For ZrHf3S8 (single layer), which share of S replaced by Se gives a lattice parameter a of 3.7408 Å, within 0.0030 Å? Each run is a PBE calculation in GPAW. The set of possible settings is fixed. It consists of 0, 12.5, 62.5, 75 and 100 %.

The search begins at 12.5 %, with a result of 3.6753 Å.
A second run is needed to find the direction, since the value is too low. At 75 % it gives 3.7503 Å.
By a linear estimate the target lies near 67 %. The nearest setting available is 62.5 %. Result: 3.7337 Å.
No setting reaches 3.7408 Å within the tolerance. The two neighbouring settings 62.5 % and 75 % give results on either side of it. Of these, 62.5 % is closer, with 3.7337 Å. Drawing a straight line between the results gives roughly 68 %.